For PdPt3Si3Ge (Pm), the strain along [010] under uniaxial stress was varied to bring the volume per atom to 15.65 Å³, within 0.01 Å³. Each run was a PET-OMat-S calculation in UPET 0.3.1. The only settings at which runs could be carried out were -3.6, -2.4, -1.2 and 0 %.

At -2.4 %, the first calculation gave 15.57 Å³.
At this point the value was too low. From physics, stretching a crystal usually gives it more volume. Following this, -1.2 % was run next and gave 15.60 Å³.
From a straight line through the two most recent runs, the target lay at about +0.8 %. The next run was made at 0 %, the nearest available setting, and gave 15.65 Å³.
The result was within the tolerance, and the search ended here after three runs.